Which of 14 crystals that contain carbon reaches a static permittivity of 9, within 1? To answer this, I computed the static permittivity of one candidate at a time with PBEsol in VASP 6.6.1. The band gap of every candidate is known from earlier calculations and is given in the following table.

| candidate | structure | band gap (eV) |
|---|---|---|
| Si5PbC6 | P31m | 2.03 |
| CuAg2SeC3S2N3 | Cm | 1.92 |
| CuTeCN | R3m | 1.39 |
| Si7SnC8 | F-43m | 1.33 |
| LiAlC | half-Heusler | 0.72 |
| SiC | wurtzite | 2.12 |
| Si2SnC3 | P6_3mc | 0.95 |
| ZrSi4C5 | I-4 | 1.75 |
| Ti2CN4 | P-3m1 | 0.90 |
| SiC2O6 | C2 | 6.97 |
| SiC3 | P-4m2 | 1.14 |
| Mg2CdC3N6 | C2/m | 2.85 |
| Al2CS | I-42d | 1.56 |
| SrC2S2N2 | C2/c | 3.69 |

Earlier results for crystals that contain carbon show that those with a larger band gap mostly have a lower static permittivity. I used this trend to guide the choice of candidates.

I began with SiC and found a static permittivity of 11. The value exceeds the target. I therefore chose a candidate with a larger band gap, namely Mg2CdC3N6 (2.85 eV), and obtained 10. This agrees with 9 within the tolerance, so no further candidates needed to be examined.